Finding the biaxial strain in the (0001) plane at which In6Au2Sn (P-3m1) reaches a target in-plane stress

Target: an in-plane stress of 1.181 GPa for In6Au2Sn (P-3m1), within 0.200 GPa. Setting to vary: biaxial strain in the (0001) plane. Each value is calculated with PBEsol in VASP. The setting is limited to a fixed set. It can take -2.4, -1.2, +1.2 and +2.4 %, and nothing in between.

The search begins at -2.4 %, where the value is -2.507 GPa.

The current result is too low. We know that more stretching needs more tensile stress. So we move to +1.2 %. The result there is 1.149 GPa.

This is within the tolerance. The search ends after two runs.